**Locating the thickness of a hydrogen-capped film with (001) faces at which Si (diamond) reaches a set electron affinity**

Using VASP 6.6.1 with HSE06, we vary the thickness of a hydrogen-capped film with (001) faces for Si (diamond) until its electron affinity comes to 3.06 eV, within 0.03 eV. Structures used here come from earlier relaxations with PBE. Calculations can be done at 4.1, 6.8, 9.6 and 12.3 Å only, which sets the resolution of the answer.

At 9.6 Å, the first result is 3.53 eV.

The first value is too high, and one point gives no direction. The run at 4.1 Å returns 3.08 eV.

That meets the target of 3.06 eV within the tolerance. The search ends after two runs.